### Finding a crystal with a set electron affinity among films that contain hafnium

The task is to find which of 12 films that contain hafnium has an electron affinity of 4.6 eV, within 0.1 eV. The electron affinity is calculated for one candidate at a time, with LDA in VASP 6.6.1. A prior relaxation with PBEsol provided the structures for these calculations. The band gap of each candidate is known from earlier calculations. The table lists these values.

| candidate | crystal structure | film | band gap (eV) |
|---|---|---|---|
| HfSiC2(11-20) | R3m | 9.8 Å | 0.8 |
| Cs2HfCl6(111) | Fm-3m | 17.9 Å | 4.0 |
| ThHfAg2P2O2(100) | – | 8 Å, Hf at the surface | 0.2 |
| ZrHfO4(010) | Pc | 15.7 Å | 3.6 |
| HfSiO4(010) | Cmmm | 6.5 Å | 1.9 |
| HfTiO4(001) | P2_1 | 10.1 Å | 2.6 |
| Hf2SeO3(001) | – | 10 Å, Se at the surface | 2.1 |
| HfSnO4(010) | Cmmm | 10.2 Å | 1.3 |
| HfGeTe4(110) | Cmc2_1 | 11.5 Å | 0.5 |
| HfO2(001) | rutile | 11.2 Å | 3.4 |
| SrHfO3(001) | Pnma | 11.5 Å | 3.7 |
| HfSe2(001) | P2_1/c | 16.2 Å | 0.8 |

Within films that contain hafnium, the electron affinity is mostly smaller where the band gap is larger. This rule from earlier results directs the search. The first candidate is HfSnO4(010). Its electron affinity comes out as 6.0 eV. The result is too high. So the search turns to a larger band gap. The choice is HfTiO4(001), at 2.6 eV. Its result is 2.3 eV. The straight line through the last two results points to a band gap of about 1.8 eV. The next candidate is HfSiO4(010), at 1.9 eV. Its value is 5.7 eV. A straight line through the last two results puts the target at a band gap of about 2.1 eV. Among the remaining candidates, Hf2SeO3(001) comes nearest, at 2.1 eV. It gives 4.6 eV. The target of 4.6 eV is reached within the tolerance. This crystal is the answer, found after four runs.